# Finding the biaxial strain in the (001) plane that gives AlPbH2O2F3 (P-1) its wanted volume per atom

This search asks at which biaxial strain in the (001) plane AlPbH2O2F3 (P-1) reaches a volume per atom of 11.57 Å³, within 0.04 Å³. Quantum ESPRESSO with PBE supplies the values. Only the settings -2.4, -1.2, 0, +1.2 and +2.4 % are available for a run, and the search stays within them.

The search begins at -2.4 %, which gives 11.19 Å³.

The current result is too low. Since stretching a crystal usually gives it more volume, the next run moves to -1.2 %, which gives 11.36 Å³.

A linear estimate gives about +0.3 %. Since 0 % is the nearest available setting, we run it and get 11.54 Å³.

The result falls within the tolerance, which completes the search.

The table below lists every run described above, in the order in which we make them.

| strain (%) | volume per atom (Å³) |
|---|---|
| -2.4 | 11.19 |
| -1.2 | 11.36 |
| 0 | 11.54 |